Which of 10 barium-doped crystals has a change in volume per atom of 6.7 %, within 0.3 %? Calculations with PBEsol in GPAW answer this, one candidate at a time.

The distance to the site's neighbours of each candidate is already known from earlier calculations and is listed in the following table.

<table>
<tr><th>candidate</th><th>crystal structure</th><th>defect</th><th>mean distance to neighbours (Å)</th></tr>
<tr><td>Sr3CaSe4</td><td>Pm-3m</td><td>Ba-doped, cell of 32 atoms</td><td>3.15</td></tr>
<tr><td>RbI</td><td>CsCl type</td><td>Ba-doped, cell of 32 atoms</td><td>3.64</td></tr>
<tr><td>SrB6</td><td>Pm-3m</td><td>Ba-doped, cell of 56 atoms</td><td>3.09</td></tr>
<tr><td>K2NaCl3</td><td>P-3m1</td><td>Ba-doped, cell of 24 atoms</td><td>3.06</td></tr>
<tr><td>CaH2</td><td>Pnma</td><td>Ba-doped, cell of 24 atoms</td><td>2.58</td></tr>
<tr><td>PbF2</td><td>fluorite</td><td>Ba-doped, cell of 24 atoms</td><td>2.63</td></tr>
<tr><td>CsKH2F4</td><td>I422</td><td>Ba-doped, cell of 32 atoms</td><td>2.70</td></tr>
<tr><td>La2CuSi3</td><td>P-6m2</td><td>Ba-doped, cell of 24 atoms</td><td>3.27</td></tr>
<tr><td>K3Nb3B2O12</td><td>P31m</td><td>Ba-doped, cell of 40 atoms</td><td>3.03</td></tr>
<tr><td>Cs3RbF4</td><td>Pm-3m</td><td>Ba-doped, cell of 32 atoms</td><td>2.61</td></tr>
</table>

Earlier results for barium-doped crystals show that those with a larger distance to the site's neighbours mostly have a smaller change in volume per atom. This guides the choice among the candidates. A first calculation, for Ba-doped Sr3CaSe4, gives 1.3 %. Since the result falls short of the target, we turn to a smaller distance to the site's neighbours and take Ba-doped CaH2, with 2.58 Å, which gives 6.8 %. That agrees with 6.7 % within the tolerance, so this crystal is the one we were looking for.